# Finding the biaxial strain in its plane that gives Ge2P2Te (single layer) the wanted work function

We look for the biaxial strain in its plane at which Ge2P2Te (single layer) has a work function of 4.95 eV, within 0.01 eV, and run PBEsol calculations in GPAW to find it. The workflow accepts only -2.4, -1.2, 0, +1.2 and +2.4 % as settings, so the answer has to come from this list.

Our first run uses 0 % and returns 4.98 eV.

Since the value is too high and one point gives no direction, we add a run at +1.2 %, which yields 5.00 eV.

Since that step goes the wrong way, we try −1.2 %, on the other side, which gives 4.95 eV.

That is within the tolerance, so no further runs are needed.